The volume per atom of AlGaSbAs (Pmm2) should come to 26.941 Å³, within 0.030 Å³. Calculations in VASP 6.6.1 with PBE show at which strain along [100] under uniaxial stress this happens. Runs are possible only at -2, -1, 0, +1 and +2 %.

A run at -2 % opens the search with 26.507 Å³.
Because stretching a crystal usually gives it more volume, a value that is too low calls for a step toward -1 %. That run yields 26.654 Å³.
By a straight line through the two latest runs, the target falls at about +1.0 %. The closest setting, +1 %, yields 26.938 Å³.
This meets the target of 26.941 Å³ within the tolerance, and the search stops.